The question here is which strain along [001] under uniaxial stress gives BaTe (rock salt) a volume per atom of 45.61 Å³, within 0.06 Å³, and we settled it with MACE-MPA-0 calculations in MACE 0.3.16. The available runs are restricted to 0, +1.2, +2.4 and +3.6 %, and intermediate settings were not computed.

At +1.2 %, the starting point, the result is 44.81 Å³.

So far the result is too low. Because stretching a crystal usually gives it more volume, the search continued with +3.6 % and obtained 45.62 Å³.

This is within the tolerance, which ends the search after two runs.

An interpolation between the runs puts the point of exactly 45.61 Å³ near +3.57 %.